The task is to find, among 14 crystals that contain selenium, a crystal whose band gap is 5.93 eV within 0.20 eV. Calculations with mBJ in VASP 6.6.1 treat one candidate after another. Each crystal structure had been relaxed with PBEsol beforehand. For every candidate, the mean atomic mass is known in advance:

```
candidate     structure  mean atomic mass (u)
Mg8Te3Se4S         R-3m                    58
KLiSe            P4/nmm                    42
HfSe2          P4_2/nmc                   112
MgCdSeS             R3m                    62
BeSe        zinc blende                    44
Mg2SeSO8           Amm2                    24
InSe               Pnnm                    97
Zn6TeSe3S2           C2                    68
Na2CaSe2           Ibam                    49
Hg4Se3S           P-43m                   134
Pb4TeSe3          Pm-3m                   149
ZnHgSe2            P3m1                   106
ZnBeTeSe            R3m                    70
MgPb3Se2S2           Cm                   108
```

Earlier results for crystals that contain selenium show that those with a higher mean atomic mass mostly have a smaller band gap. This guides the choice among the candidates.

The first candidate is Na2CaSe2, with a band gap of 4.10 eV.

The last value is too low. A lower mean atomic mass points to Mg2SeSO8, at 24 u, which gives 6.03 eV.

That settles the search: this crystal is the one wanted.